At which biaxial strain in the (0001) plane does the density of AlInO3 (R3c) reach 6.055 g/cm³, within 0.020 g/cm³? This is determined here through PBE calculations in Quantum ESPRESSO 7.5. The admissible settings are limited to -2, -1, 0, +1 and +2 %.

Starting at 0 %, the value obtained is 5.987 g/cm³. At this stage the result is too low. It is known that stretching a crystal usually lowers its density. The search therefore moves to −1 %, where the value is 6.067 g/cm³. This meets the target within the tolerance. The search concludes after two runs. By interpolation, a value of precisely 6.055 g/cm³ corresponds to roughly −0.85 %.